The biaxial strain in the (100) plane at which SnSiO4 (Cmmm) attains an electronic permittivity of 4.29, within 0.01, is sought through calculations with PBE in VASP. Results are available solely for -1.6, -0.8, 0, +0.8 and +1.6 %.

Initially, at 0 %, the value is 4.15. As the value is too low and the trend unknown, a second run at -0.8 % yields 4.10. A straight line through the last two runs reaches the target at about +2.24 %, and the nearest available setting, +1.6 %, gives 4.29. As this lies within the tolerance, no further runs are needed. The search took three runs.